Selection of a crystal with a target net spin moment per atom from crystals of three elements

Among 9 crystals of three elements, a crystal is sought whose net spin moment per atom equals 0.31 μB to within 0.05 μB. Candidates are calculated one after the other with PBE in the unnamed code. Earlier calculations provide the density of states near the Fermi level for each candidate, as given in the following table.

```
candidate          DOS within 0.2 eV of the Fermi level (states/eV per atom)
MnCo2Ge (Heusler)                                                      0.333
FeCoPd2 (F-43m)                                                        1.035
Al2CoIr (P4/mmm)                                                       0.280
Al5CoNi4 (P4/m)                                                        0.499
CoNiGe2 (Pmm2)                                                         0.469
CrAsO4 (I-4)                                                           0.668
Cu2AgF4 (Cmmm)                                                         0.511
Hf4Co3Ni (Im-3m)                                                       0.850
Eu3CoO4 (Pm-3m)                                                        1.319
```

In earlier results for crystals of three elements, the density of states near the Fermi level and the net spin moment per atom mostly rise together: a higher density of states near the Fermi level goes with a larger net spin moment per atom. This is used to select candidates.

The first candidate is Cu2AgF4, whose net spin moment per atom comes out as 0.14 μB. Since the value is too low, a candidate with a higher density of states near the Fermi level follows, namely Hf4Co3Ni with 0.850 states/eV per atom. The calculation gives 0.30 μB. This crystal is therefore the one sought, and the search ends.